This section looks for the pressure that gives TiO2 (P4_2/nmc) a density of 4.85 g/cm³, allowing a tolerance of 0.03 g/cm³. The calculations were carried out with PBEsol in VASP. For this part of the report, the only settings that could be modelled were 0, 4, 8 and 16 GPa.

The first run, at 0 GPa, gives 4.57 g/cm³.

It is known that pressure raises the density. As the result up to this point was too low, this pointed towards 4 GPa, which gave 4.68 g/cm³.

A linear estimate based on the last two runs gives about 10.2 GPa. The nearest available setting is 8 GPa, and there the result is 4.78 g/cm³.

The value moved towards the target without reaching it, so 16 GPa was tried next and gives 4.95 g/cm³.

None of the available settings met the tolerance. The target, 4.85 g/cm³, lies between the results for 8 GPa and 16 GPa, two neighbouring settings, and 8 GPa comes closest with 4.78 g/cm³. Drawing a straight line between the two results gives an estimate of about 11.3 GPa for the target.